A search was made among 9 crystals of the CsCl type that contain antimony for a density of 7.40 g/cm³, within 0.10 g/cm³, with each candidate calculated in turn using r2SCAN in GPAW 26.7.0.

Values of the mean atomic mass, already known for every candidate, are given in the table below.

<table>
<tr><th>candidate</th><th>mean atomic mass (u)</th></tr>
<tr><td>InSb</td><td>118.3</td></tr>
<tr><td>GeSb</td><td>97.2</td></tr>
<tr><td>HfSb</td><td>150.1</td></tr>
<tr><td>BiSb</td><td>165.4</td></tr>
<tr><td>YSb</td><td>105.3</td></tr>
<tr><td>SnSb</td><td>120.2</td></tr>
<tr><td>SbAs</td><td>98.3</td></tr>
<tr><td>GaSb</td><td>95.7</td></tr>
<tr><td>AlSb</td><td>74.4</td></tr>
</table>

The choice of candidates was guided by earlier results for crystals of the CsCl type that contain antimony, in which the density was mostly higher where the mean atomic mass was higher.

For GaSb, the first candidate, the calculated density was 6.96 g/cm³.

As the value fell short of the target, the next candidate was YSb, whose mean atomic mass was higher at 105.3 u. The result was 6.39 g/cm³.

The result for YSb moved away from the target, contrary to the rule of thumb, which showed that the mean atomic mass was not the only factor. To raise the result, a candidate with a higher mean atomic mass was selected, namely SnSb (120.2 u). It gave 7.44 g/cm³.

The crystal was therefore the one sought, and the search concluded.